The aim is to find the share of Ga replaced by Al at which GaN (P4_2/mnm) has a density of 3.57 g/cm³, to within 0.10 g/cm³. I use PBEsol in the unnamed plane-wave code. I can run calculations only at the following settings: 0, 25, 50, 75 and 100 %.

Starting at 25 %, I get 5.21 g/cm³.
That is too high, and one run does not show which way to go, so I try 50 %. It gives 4.54 g/cm³.
A straight line through the last two runs reaches the target at about 86 %. The nearest available setting is 75 %, which gives 3.85 g/cm³.
The last step went the right way but not far enough, so I go on to 100 %. It gives 3.12 g/cm³.
I stop here without a hit. The target, 3.57 g/cm³, falls between the results for the adjacent settings 75 % and 100 %, and neither result is close enough. I record 75 % as the closest, with 3.85 g/cm³, and a linear estimate of about 85 % for the point where 3.57 g/cm³ would be reached.